Among 11 crystals of space group P-3m1, one is sought whose minimum direct gap equals 2.99 eV within 0.08 eV. The candidates are calculated one after the other with PBE in CP2K 2026.2. Earlier calculations provide the formation energy for every candidate, as shown below.

```
candidate   formation energy (eV/atom)
Cs2RbPb3I9                     -1.1632
K3Ta2NbO9                      -2.6599
Zr2HfO6                        -3.4255
Mg2PbSe2S                      -0.9948
Cs3Ta2NbO9                     -2.3377
Hf2SnO6                        -2.7532
KAuBr2                         -0.8056
Rb3Ta2NbO9                     -2.5502
Li3Ta2NbO9                     -2.5827
Na3Ta2NbO9                     -2.6377
AlGaCu2S4                      -0.5889
```

Among crystals of space group P-3m1, the minimum direct gap has in earlier results mostly fallen as the formation energy rises, and the search is guided accordingly.

The first crystal calculated is KAuBr2, with a result of 0.97 eV. The result lies below the target. The next choice is therefore Zr2HfO6, whose formation energy of -3.4255 eV/atom is lower. Its result is 3.76 eV. A straight line through the last two results puts the target at a formation energy of about -2.7024 eV/atom. Of the crystals left, K3Ta2NbO9 comes nearest, with -2.6599 eV/atom. It gives 2.03 eV. The last two results, joined by a straight line, point to a formation energy of about -3.0847 eV/atom. The nearest candidate left is Hf2SnO6 (-2.7532 eV/atom), which gives 3.04 eV. The target is reached with Hf2SnO6, whose result is 3.04 eV. This required four runs.